For ZnSiP2 (I-42d), which share of P replaced by As gives a refractive index of 3.25, to within 0.01? Calculations with r2SCAN, run in the unnamed code, will tell us. The set of available settings is limited to 0, 25, 50, 75 and 100 %.

Starting at 25 %, we obtain 3.14. The result is below the target. To find which way to go, we make a second run at 0 %, which gives 3.08. A linear estimate from the last two runs puts the target at about 71 %. The nearest setting we can use is 75 %, giving 3.25. This result is close enough to the target, so no further runs are needed.